**Among crystals with the cubic perovskite structure, a crystal with a given Young's modulus**

To find which of 12 crystals with the cubic perovskite structure reaches a Young's modulus of 249.1 GPa within 9.0 GPa, calculations with SevenNet-0 in SevenNet 0.13.0 are made candidate by candidate. The formation energy of each candidate is known from earlier calculations and is listed below.

| candidate | formation energy (eV/atom) |
|---|---|
| HfSnO3 | −2.4647 |
| BaSnO3 | −2.2278 |
| LuCuO3 | −1.7213 |
| CsTlF3 | −2.1887 |
| CaTiO3 | −3.1244 |
| BaInH3 | −0.1357 |
| PbTiO3 | −2.3240 |
| CsCdBr3 | −1.3616 |
| BaTiO3 | −3.1271 |
| CsTlI3 | −1.0068 |
| LaCuO3 | −2.0216 |
| KCdF3 | −2.4174 |

The choice is guided by earlier results for crystals with the cubic perovskite structure: in these, a higher formation energy mostly comes with a lower Young's modulus.

To begin with, LaCuO3 is calculated and yields 195.0 GPa. That is too low, so a crystal with a lower formation energy comes next: HfSnO3, whose formation energy is −2.4647 eV/atom. It gives 195.9 GPa. Since the result is too low, the next candidate has a lower formation energy. This is CaTiO3, at −3.1244 eV/atom, and it gives 247.3 GPa. The crystal thus meets the target within the tolerance, and the search ended.